Which pressure gives Al3SbAsP (P3m1) a mean nearest-neighbour distance of 2.4130 Å? The tolerance is 0.0040 Å. Runs with PET-MAD-S 1.6 in UPET settle this. Only the settings 0, 2, 4, 6 and 8 GPa are available for runs.

The search starts at 0 GPa. The value there is 2.4555 Å. It is known that pressure usually brings the atoms closer together. The value reached so far is too high. The next run therefore uses 2 GPa. Its result is 2.4328 Å. By a linear estimate, the target lies near 3.7 GPa. The next run uses 4 GPa, which is nearest. It gives 2.4125 Å. This value counts as a match for the target of 2.4130 Å. The search ends here.